Our task is to find the strain along [1-100] under uniaxial stress that brings the density of TaCo6Ge6 (P6/mmm) to 9.44 g/cm³, within 0.01 g/cm³. Each trial is a calculation with PBE, run in VASP. The available settings are limited to -2, -1, 0, +1 and +2 %. Other settings cannot be computed.

At 0 %, the starting point, the value comes out as 9.52 g/cm³. Here the result is too high. Since stretching a crystal usually lowers its density, we can tell where to look rather than guess. The next run uses +1 %, and it yields 9.47 g/cm³. A straight line through the last two runs reaches the target at about +1.6 %. The nearest available setting is +2 %, which gives 9.42 g/cm³. No setting gives a result within the tolerance. The target, 9.44 g/cm³, lies between the results for the neighbours +1 % and +2 %. The closer of these is +2 %, at 9.42 g/cm³. If we interpolate linearly, the target would be reached at about +1.6 %.